For Ni2PtTeO6 (R3), I searched for the strain along [11-20] under uniaxial stress that gives a mean nearest-neighbour distance of 2.058 Å within 0.001 Å, using calculations with PBE in VASP 6.6.1. Runs were possible only at -2.4, -1.6, -0.8 and 0 %, so I had to choose from these values.

The first calculation was at -1.6 %, and the result was 2.061 Å.

The value so far was too high. Since stretching a crystal usually moves its atoms apart, I moved to -2.4 %, which gave 2.058 Å.

That is close enough to the target of 2.058 Å, and the search ended after two runs.